We want to find the biaxial strain in the (001) plane that brings the mean nearest-neighbour distance of Al7Cu2Ru5 (P4/mmm) to 2.5943 Å, with a tolerance of 0.0010 Å, using PET-OMat-S calculations in UPET. Runs are available only at 0, +0.8, +1.6 and +2.4 %, and no intermediate settings may be used.

A first calculation at 0 % yields 2.5766 Å. At this stage the value is too low. It is known that stretching a crystal usually moves its atoms apart, and so the setting +1.6 % should bring the value closer to the target. The run gives 2.5936 Å. That is close enough to 2.5943 Å to meet the tolerance, and the search is therefore finished.